## Screening films that contain arsenic for a target surface energy

We search 10 films that contain arsenic for one with a surface energy of 0.628 J/m², give or take 0.010 J/m², running MACE-MPA-0+D3(BJ) in MACE for one candidate at a time. Below, the table gives each candidate with its mean nearest-neighbour distance from earlier calculations.

```json
[
  {"candidate": "In2SbAs(11-20)", "crystal structure": "R3m", "film": "4.5 Å", "mean nearest-neighbour distance (Å)": 2.667},
  {"candidate": "Ga5AsP4(010)", "crystal structure": "Cm", "film": "3.9 Å", "mean nearest-neighbour distance (Å)": 2.320},
  {"candidate": "BeSnAs2(11-20)", "crystal structure": "R3m", "film": "4.0 Å", "mean nearest-neighbour distance (Å)": 2.334},
  {"candidate": "Ga5As2P3(100)", "crystal structure": "I-4m2", "film": "7.9 Å", "mean nearest-neighbour distance (Å)": 2.361},
  {"candidate": "In2AsP(11-20)", "crystal structure": "R3m", "film": "4.3 Å", "mean nearest-neighbour distance (Å)": 2.536},
  {"candidate": "In5Sb2As3(100)", "crystal structure": "I-4m2", "film": "6.7 Å", "mean nearest-neighbour distance (Å)": 2.688},
  {"candidate": "In5Sb2AsP2(11-20)", "crystal structure": "R3m", "film": "4.4 Å", "mean nearest-neighbour distance (Å)": 2.604},
  {"candidate": "Al3Sb2As(11-20)", "crystal structure": "P3m1", "film": "10.6 Å", "mean nearest-neighbour distance (Å)": 2.532},
  {"candidate": "Al3SbAsP(010)", "crystal structure": "Cm", "film": "8.2 Å", "mean nearest-neighbour distance (Å)": 2.398},
  {"candidate": "Al2GaAsP2(11-20)", "crystal structure": "P3m1", "film": "3.9 Å", "mean nearest-neighbour distance (Å)": 2.328}
]
```

Among films that contain arsenic, a larger mean nearest-neighbour distance mostly goes with a lower surface energy, according to earlier results. The search uses this to pick candidates.

We begin the search at Ga5AsP4(010), which yields 0.888 J/m². Above target, so a larger mean nearest-neighbour distance is next: In2AsP(11-20) (2.536 Å) gives 0.625 J/m². This crystal is the one the search looks for, so it stops here.